The task is to pick, from 9 crystals of four elements, the one whose effective hole mass is 1.6 mₑ within 0.1 mₑ. We work through the candidates one by one, using PBEsol in Quantum ESPRESSO. From earlier calculations, we already know the band gap of each candidate. They are listed here.

```
candidate   structure  band gap (eV)
HfSi2SnO8        Immm          2.535
AlGa5As3P3         Pm          1.129
RbLiTa2O6         R3m          2.580
Al3Ga2BN6        P31m          3.370
Ca2TiGeN4         I-4          2.805
Ga5InAs3P3         Cm          0.642
TaNbB2O8        I-4m2          3.014
Ga2In3AsP4        R3m          0.438
La8Se3S3N4         Pm          0.926
```

Earlier results for crystals of four elements show that those with a larger band gap mostly have a larger effective hole mass. We can use this to guide our choice.

We start with Ga5InAs3P3. The calculation gives 0.1 mₑ. Too low. The next candidate should have a larger band gap, so we take Ca2TiGeN4, at 2.805 eV, and get 2.0 mₑ. If the band gap and the result were linked by a straight line, the target would sit at about 2.350 eV. We choose HfSi2SnO8, whose band gap of 2.535 eV is closest, and get 1.5 mₑ. This crystal matches the target closely enough, and the search is complete.